Screening crystals of space group P1 for a chosen value of density

The question is which of 13 crystals of space group P1 has a density of 1.3 g/cm³ to within 0.2 g/cm³. The density is obtained candidate by candidate from PBE+D3(BJ) calculations in VASP. Each candidate's mean atomic mass is known already. These values are listed below.

| candidate | mean atomic mass (u) |
|---|---|
| Si16N | 27 |
| MgS | 28 |
| Si8GeSb3S2 | 52 |
| H6C2O | 5 |
| Sn5Se4S6 | 73 |
| H16CO7 | 6 |
| H14C4N10Cl2O | 9 |
| AgH8O4F | 14 |
| WBrCl3O | 64 |
| Sc12H | 42 |
| AlSi16 | 28 |
| Cl | 35 |
| WS2 | 83 |

To decide which candidate to try, we rely on earlier results for crystals of space group P1, in which those with a higher mean atomic mass mostly also have a higher density.

For the first candidate, AlSi16, the calculation gives 2.5 g/cm³. The value is too high. A lower mean atomic mass should help, so we take H14C4N10Cl2O, whose mean atomic mass is 9 u, and obtain 1.5 g/cm³. This is the crystal we were looking for, so the search ends here after two runs.